Task: among 10 crystals of three elements, find one whose mean nearest-neighbour distance is 2.598 Å, within 0.030 Å. The mean nearest-neighbour distance comes from PET-OMAD-S calculations in UPET, done one at a time.

The known mean atomic masses of the candidates are listed below.

```
candidate	structure	mean atomic mass (u)
V4C3O	Cmmm	32.0
TiTaRu2	P4/mmm	107.7
BaTaSe2	P-6m2	119.1
TiIrSi2	Pmc2_1	74.1
AlTlSe2	I4/mcm	97.3
In8As3P5	Pm	81.1
Y3AlO6	Cm	39.0
AlIn4P5	I-4	64.1
LiAlS2	I-42d	24.5
SnPbO3	cubic perovskite	74.8
```

For crystals of three elements, earlier results show that the mean nearest-neighbour distance is mostly larger where the mean atomic mass is higher. This helps in choosing which candidate to try.

For a start, TiTaRu2 is taken. Its mean nearest-neighbour distance is 2.665 Å.

Since the value is too high, AlTlSe2 is chosen next for its lower mean atomic mass, 97.3 u. It gives 2.608 Å.

That matches the target of 2.598 Å, so this is the crystal sought. The search stops here.